**Pressure and the density of GaCuO2 (R-3m)**

For GaCuO2 (R-3m), the question was at which pressure its density would equal 6.605 g/cm³, within 0.020 g/cm³. It was answered with r2SCAN calculations run in the unnamed code. The settings open to the runs were limited to 0, 2.5, 5, 7.5 and 10 GPa.

The first run, at 2.5 GPa, gave 6.394 g/cm³.

The value so far was too low. Since pressure raises the density, the next run used 7.5 GPa, which gave 6.568 g/cm³.

This moved toward the target without reaching it, so the search continued in the same direction to 10 GPa, which gave 6.650 g/cm³.

The search ended without a match. Settings 7.5 GPa and 10 GPa are neighbours, and their results bracketed 6.605 g/cm³, yet both fell outside the tolerance. 7.5 GPa came closest at 6.568 g/cm³, and linear interpolation placed the target near 8.6 GPa.

The runs described above are collected in the table below, in the order in which they were performed.

| pressure (GPa) | density (g/cm³) |
|---|---|
| 2.5 | 6.394 |
| 7.5 | 6.568 |
| 10 | 6.650 |